Worked exercise: using PBEsol in VASP, determine the share of Ag replaced by Au for which the longitudinal speed of sound of Ag (fcc) equals 3.943 km/s to within 0.030 km/s. Only the settings 0, 25, 50, 75 and 100 % can be computed. Intermediate values are not available.

Starting at 100 %, the result is 3.285 km/s. With the first run made at a limit of the range and its value too low, settings on only one side are left for consideration. 50 % is selected next. The result is 3.581 km/s. Since the last step helped without reaching the target, we carry on to 25 % and find 3.729 km/s. The direction was correct but the distance too small, so 0 % comes next, giving 3.933 km/s. This is within the tolerance, so the search stops here.